**Hunting for a particular minimum direct gap among crystals of four elements**

Calculations with B3LYP in VASP 6.6.1, made one candidate at a time, are used to find which of 9 crystals of four elements reaches a minimum direct gap of 1.637 eV, within 0.090 eV. The crystal structures had already been relaxed with r2SCAN before these calculations were made. For every candidate, the mean atomic mass is known in advance:

| candidate | structure | mean atomic mass (u) |
|---|---|---|
| HgPb5Te3S3 | P3m1 | 143 |
| Zn3Cd2Te4Se | R3m | 101 |
| CaCdPF | P4/nmm | 51 |
| SnPb4Se2S3 | I4/mmm | 120 |
| Ba2ScTaO6 | Pmm2 | 60 |
| Zn2SiGeN4 | Pc | 36 |
| Mg5HgTe3S3 | P3m1 | 67 |
| ZnInSbTe | R3m | 107 |
| YAl2Ga3N6 | P-4m2 | 36 |

The choice is guided by what earlier results show for crystals of four elements: those with a higher mean atomic mass mostly have a smaller minimum direct gap. We start with Ba2ScTaO6, which gives 3.151 eV. Since the value is above the target, a crystal with a higher mean atomic mass comes next. ZnInSbTe, whose mean atomic mass is 107 u, yields 1.107 eV. A linear estimate from the two latest results places the target at about 95 u in mean atomic mass. Zn3Cd2Te4Se, at 101 u, is the closest remaining candidate, giving 1.624 eV. At 1.624 eV, Zn3Cd2Te4Se is close enough to 1.637 eV, so the search ends after three runs.